It was to be determined at which biaxial strain in the (001) plane the minimum direct gap of Zn2TeS (P-4m2) comes to 1.62 eV within 0.01 eV. Calculations were performed with GPAW at the GLLB-SC level. The geometries used were obtained from a preceding relaxation with PBE. Runs are available at -3, -2, -1 and 0 % only.

The search was started at 0 %. The result was 1.69 eV. A value above the target was obtained in the first run, which used a setting at one end of the range. The search is therefore continued on the one remaining side, with −2 %. The result is 1.62 eV. The tolerance is met, and the search is concluded with two runs in total.